For ZnCdSeS (Pmm2), the aim is a density of 5.193 g/cm³, within 0.008 g/cm³. The question is what biaxial strain in the (010) plane gets there, and PBEsol calculations in GPAW answer it. Runs are possible at -1, 0, +1 and +2 %, and at no other settings.

A first calculation is made at 0 %. It returns 5.133 g/cm³.

The result so far is too low, and physics points the way: stretching a crystal usually lowers its density. Moving accordingly to −1 % gives 5.189 g/cm³.

With that, the target of 5.193 g/cm³ is met within the tolerance after two runs.